## A target minimum direct gap among crystals of four elements

Which of 10 crystals of four elements has a minimum direct gap of 0.6 eV, within 0.1 eV? We calculated the minimum direct gap for one candidate at a time with RPBE in PySCF 2.15.1. Relaxation of the structures had been done with PBE ahead of these runs. The candidates with their known mean atomic mass:

| candidate | structure | mean atomic mass (u) |
|---|---|---|
| LaYAl2O6 | R32 | 37.8 |
| AlInSbP | Pmm2 | 73.6 |
| KLaTi2O6 | Amm2 | 37.0 |
| ZrTiGe2O6 | Fm-3m | 38.0 |
| HfPtSe2S2 | Imm2 | 99.3 |
| Al4GaInSb6 | P3m1 | 85.3 |
| YScGaN3 | P3m1 | 40.9 |
| Sr2PtTeO6 | I4/m | 59.4 |
| BaZr2SnO6 | Amm2 | 53.4 |
| Al3Ga2InN6 | P3m1 | 34.9 |

Among earlier results for crystals of four elements, those with a higher mean atomic mass mostly have a smaller minimum direct gap, which guides the choice here.

For LaYAl2O6, the first candidate, the minimum direct gap is 4.8 eV. That is too high, so next is a crystal with a higher mean atomic mass: HfPtSe2S2, at 99.3 u. It gives 0.6 eV. This meets the target of 0.6 eV, so it is the crystal in question.